## A search over the pressure for a desired mean nearest-neighbour distance in AlGaIn2S6 (P-6m2)

The question considered here is which pressure brings the mean nearest-neighbour distance of AlGaIn2S6 (P-6m2) to 2.4291 Å, to within 0.0010 Å. It is answered by calculations in UPET 0.3.1 with PET-OMAD-S. Runs were possible at 0, 0.5, 1 and 2 GPa only, and the discussion below is confined to these settings.

As a starting point, the calculation at 0 GPa gives 2.4337 Å.

At 1 GPa, the calculation gives 2.4232 Å. This setting was selected because the preceding value was too high and because pressure usually brings the atoms closer together.

Linear estimation from the two latest runs suggests a setting of about 0.44 GPa. The nearest available choice, 0.5 GPa, is calculated next and yields 2.4284 Å.

With this result, the target of 2.4291 Å is met within the tolerance, and the search concludes after three runs.

The entries below correspond to the runs just described and are given in the order of execution.

| pressure (GPa) | mean nearest-neighbour distance (Å) |
|---|---|
| 0 | 2.4337 |
| 1 | 2.4232 |
| 0.5 | 2.4284 |